Target: a bulk modulus of 165.70 GPa, within 10.00 GPa. Candidates: 14 crystals that contain titanium. Method: PET-OMAD-S in UPET, one crystal per run.

The formation energies of the candidates, known from earlier calculations, are as follows:

```
candidate,structure,formation energy (eV/atom)
TiMoN2,P4/mmm,-1.1028
TiMoCN,R3m,-0.8706
ZrTiMoN3,I4mm,-1.3743
Zr3TiC4,Pm-3m,-0.8670
Ti2TaMo3,Cmmm,-0.0888
TiSn3TeSe3S4,Cm,-0.5398
Ti2W2CN,Imm2,-0.6799
Ti2SiGe,Immm,-0.5749
Ti3MoN2,Imm2,-1.2475
TiNbSi2Ge2,F222,-0.5625
TiIn,P4/mmm,-0.2112
Ti2TaRu3,P4/mmm,-0.6146
TiCdAs2,R3m,-0.1458
TiWSi4,Cmme,-0.4846
```

Among crystals that contain titanium, a higher formation energy has mostly gone with a lower bulk modulus in earlier results, and this guides which candidate to try next.

1. First up is Ti3MoN2, with a calculated bulk modulus of 194.63 GPa.
2. Since the value is too high, the next choice is TiMoN2, whose formation energy of -1.1028 eV/atom is higher. It yields 299.17 GPa.
3. TiMoN2 did not follow the rule of thumb and moved the result away from the target. We continue, keeping in mind that formation energy is not the whole story. To bring the value down toward the target, we try a higher formation energy. TiWSi4, at -0.4846 eV/atom, gives 169.71 GPa.

That result is within the tolerance, so this crystal is the one sought.